A crystal with the wanted band gap among crystals that contain selenium

The question was which of these 10 crystals that contain selenium has a band gap of 1.04 eV, give or take 0.07 eV. I ran the candidates one by one with PBE in GPAW. The table lists the formation energy of every candidate. These values come from earlier calculations.

| candidate | formation energy (eV/atom) |
|---|---|
| CaAl4PbSe8 (P422) | -1.00 |
| RbK3SeO4 (R3m) | -1.15 |
| Cu3SeC (Amm2) | 0.54 |
| CaCdSeS (Pmm2) | -1.21 |
| ZnPb2Se2S (Cm) | -0.52 |
| ZnHg2Se3 (I-4m2) | -0.38 |
| Sr3GeSe (P3m1) | -0.85 |
| RbTeSeO6 (Imma) | -0.94 |
| Ge6Sn3Te3Se2S4 (Cm) | -0.22 |
| SnBi2Se2S (Imm2) | -0.22 |

The choice follows a trend seen for crystals that contain selenium: where the formation energy is higher, the band gap is mostly smaller. Ge6Sn3Te3Se2S4 came first, with a result of 0.38 eV. That falls short. A crystal with a lower formation energy should help, so I ran ZnPb2Se2S, whose formation energy is -0.52 eV/atom. It gave 1.07 eV. This one fits, so I stopped here.